# Exercise: the maximum atomic spin moment of FeNi3 (R-3m) as a function of the pressure

Using FLEUR MaX-R8.1 and PBEsol, we search for the pressure at which FeNi3 (R-3m) reaches a maximum atomic spin moment of 2.323 μB within 0.010 μB. Calculations are available only at the following settings: 0, 3, 6 and 12 GPa.

We begin at 12 GPa and obtain 2.179 μB.

Since the opening run sat at an end of the available settings and fell short of the target, the search can move in one direction only. The next candidate is 3 GPa, which yields 2.321 μB.

This is within the tolerance, so the search ends.